This section finds the pressure that gives NbRuN2 (P4/mmm) a volume per atom of 10.057 Å³. The tolerance is 0.020 Å³. PET-MAD-S 1.6 calculations in UPET are used. The available settings are 0, 3, 6, 9 and 12 GPa. No other settings can be run.

We start at 0 GPa. The result is 10.265 Å³. The value so far is too high. Since pressure lowers the volume per atom, the next setting is 3 GPa. It gives 10.162 Å³. From a straight line through the last two points, the target lies at about 6.1 GPa. The run at 6 GPa gives 10.069 Å³. The result meets the target of 10.057 Å³ within the tolerance. The search ends after three runs.